This part of the data set asks which of 14 crystals that contain scandium has a formation energy of -2.6148 eV/atom, within 0.0900 eV/atom. The formation energy is calculated for one candidate at a time with PBEsol in VASP 6.6.1.

Previous calculations provide the volume per atom of each candidate. They are summarised in the table below.

| candidate | structure | volume per atom (Å³) |
|---|---|---|
| K3ScCl6 | Fm-3m | 30.720 |
| Mg2Sc2GaInC4 | I-42m | 15.137 |
| ScAu4 | I4/m | 17.211 |
| YSc4BN6 | P4mm | 11.369 |
| ScNbPb2O6 | Pmm2 | 13.649 |
| Y2Sc3N5 | C2/m | 12.450 |
| ScNbInC | P-6m2 | 16.395 |
| Y3Sc3FeP2 | Amm2 | 20.239 |
| Sc5Al2Sb7 | C2/m | 24.375 |
| LaScIn2O6 | R3 | 13.285 |
| Sc3Ga3WO12 | R3 | 10.798 |
| SrSc2SnO6 | R32 | 12.791 |
| ScPd | CsCl type | 17.431 |
| Sc3ZnC | Pm-3m | 17.761 |

For crystals that contain scandium, the volume per atom and the formation energy have mostly risen together in earlier results. Those with a larger volume per atom tend to have a higher formation energy, and this guides the choice.

For the first candidate, Mg2Sc2GaInC4, the calculation gives 0.5116 eV/atom. The last result is too high, so a crystal with a smaller volume per atom is next: Sc3Ga3WO12, whose volume per atom is 10.798 Å³. It gives -2.6431 eV/atom. This crystal meets the target of -2.6148 eV/atom, which ends the search.